## Selecting by maximum zone-centre phonon frequency without LO shift among crystals of space group I-4

Among 11 crystals of space group I-4, I wanted to find one with a maximum zone-centre phonon frequency without LO shift of 483 cm⁻¹, allowing 30 cm⁻¹. Rather than calculating all of them, I computed the maximum zone-centre phonon frequency without LO shift with PBE in VASP for one candidate after another. For each candidate I already have the volume per atom from previous calculations, which the following table lists.

| candidate | volume per atom (Å³) |
|---|---|
| LiCdPO4 | 13.8 |
| BaSrZrSnO6 | 14.4 |
| Al2CdTe4 | 33.7 |
| Ga2CdS4 | 23.5 |
| ZrHfTi2O8 | 10.9 |
| AlNO4 | 11.3 |
| MgZnCd2Te4 | 34.0 |
| Al5AsP4 | 21.4 |
| In2CdTe4 | 37.2 |
| CsLiTeO4 | 21.4 |
| LiZnPS4 | 21.9 |

Earlier results for crystals of space group I-4 show that those with a larger volume per atom mostly have a lower maximum zone-centre phonon frequency without LO shift. I use this to guide the choice of the next candidate.

I began with In2CdTe4, for which the maximum zone-centre phonon frequency without LO shift comes out as 163 cm⁻¹. Since the value falls short of the target, the next candidate should have a smaller volume per atom. I chose LiZnPS4 (21.9 Å³) and obtained 526 cm⁻¹. A straight line through the last two results puts the target at a volume per atom of about 23.7 Å³. Of the remaining candidates, Ga2CdS4 comes nearest, at 23.5 Å³, and it gives 341 cm⁻¹. In all, I made three runs in this search. On the evidence of those runs and of the rule by which candidates were chosen, the crystal I was seeking should have a volume per atom between 21.9 Å³ and 23.5 Å³, but no candidate left untried lies in that interval. The closest value among my results was 526 cm⁻¹, obtained for LiZnPS4.